At what pressure does the bulk modulus of Y (hcp) reach 38.1 GPa, to within 0.5 GPa? We answer this with calculations using PET-OMAD-S in UPET 0.3.1. The calculations can be carried out only at the following settings: 0, 1, 2 and 4 GPa.

At 0 GPa the calculation gives 36.1 GPa. With the first run made at a limit of the range and its value too low, settings on only one side are left for consideration. 2 GPa is selected next. The result is 41.0 GPa. From a linear estimate, about 0.8 GPa should hit the target. The closest available setting is 1 GPa, and its result is 38.4 GPa. This lies within the tolerance, so we are finished after three runs.